Calculations with PBE, done in the unnamed plane-wave code, are used to find the biaxial strain in the (100) plane at which the in-plane stress of TiO2 (rutile) comes to −2.570 GPa, within a tolerance of 0.500 GPa. For reference, the available settings are -1.5, -0.75, +0.75 and +1.5 %, and no others.

At +0.75 %, the first calculation yields 2.401 GPa.

The current value is too high. From physics, more stretching needs more tensile stress, so the search steps to −0.75 %. This gives −2.392 GPa.

The value is now close enough to −2.570 GPa, and the search ends after two runs.